Matching a target density of states near the Fermi level among crystals of space group Immm that contain nitrogen

The search covers 10 crystals of space group Immm that contain nitrogen. The goal is a density of states near the Fermi level of 0.453 states/eV per atom, within 0.007 states/eV per atom. Each candidate is calculated in turn with PBEsol in VASP 6.6.1.

For each candidate, the mean nearest-neighbour distance is already known from earlier calculations. The values follow.

| candidate | mean nearest-neighbour distance (Å) |
|---|---|
| Ti2MoN3 | 2.09 |
| Hf2NbN3 | 2.21 |
| Zr2HfNb2N5 | 2.21 |
| Hf3GaN2 | 2.25 |
| Ti2WN3 | 2.10 |
| HfTi4N5 | 2.11 |
| Hf3BN2 | 2.29 |
| Hf3AlN2 | 2.23 |
| HfMo2N3 | 2.13 |
| Zr2Hf3CN4 | 2.26 |

Earlier results for crystals of space group Immm that contain nitrogen show that a larger mean nearest-neighbour distance mostly goes with a lower density of states near the Fermi level. This guides the choice among the candidates.

The first candidate is Hf3BN2. Its density of states near the Fermi level comes out at 0.236 states/eV per atom.

This is below the target. A candidate with a smaller mean nearest-neighbour distance is needed, and Ti2MoN3 (2.09 Å) is chosen. It gives 0.449 states/eV per atom.

This is the crystal that was sought. The search ends.